This record follows a search for the pressure that brings the lattice parameter a of AlGaAsP (Pmm2) to 3.9092 Å, within 0.0030 Å. All runs used PET-OMat-S+D3(BJ) in UPET. Calculations are available only at the following settings: 0, 1.5, 3 and 4.5 GPa.

The search begins with a run at 0 GPa. The result is 3.9353 Å.

Given that the value is too high and that pressure usually shortens the lattice parameters, the appropriate next setting is 1.5 GPa. It yields 3.9111 Å. This is within the tolerance, so the search stops here.